# Search over biaxial strain in the (010) plane for a target volume per atom of Ta2O5 (Cmmm)

For Ta2O5 (Cmmm), the biaxial strain in the (010) plane is sought at which the volume per atom equals 13.51 Å³ to within 0.01 Å³. The runs were made in VASP 6.6.1 with LDA. For this question, results can be obtained at -1.5, -1, -0.5 and 0 % only.

A first run was made at −1 %, giving 13.42 Å³. Because stretching a crystal usually gives it more volume, a value that is too low indicates on which side the next setting should lie. The run is therefore made with 0 %. It gives 13.60 Å³.

A linear estimate from the last two runs places the target near −0.50 %. The closest available setting is −0.5 %, where 13.51 Å³ was obtained. The value is accepted, since it falls within the tolerance of the target. The search ends after three runs.